## Ionisation energy of InN (zinc blende) against thickness of a film with (110) faces, aiming for a target value

This search looks for the thickness of a film with (110) faces giving InN (zinc blende) an ionisation energy of 5.25 eV, with a tolerance of 0.01 eV. Each run is a PBEsol calculation in VASP. The set-up allows 3.5, 7.1, 10.6 and 14.1 Å only, so any answer has to come from one of these.

A first calculation at 7.1 Å comes out at 5.36 eV. As the value is too high and a single run gives no direction, the next run is at 14.1 Å. It comes out at 5.25 eV. This meets the target of 5.25 eV to within the tolerance, and the search ends.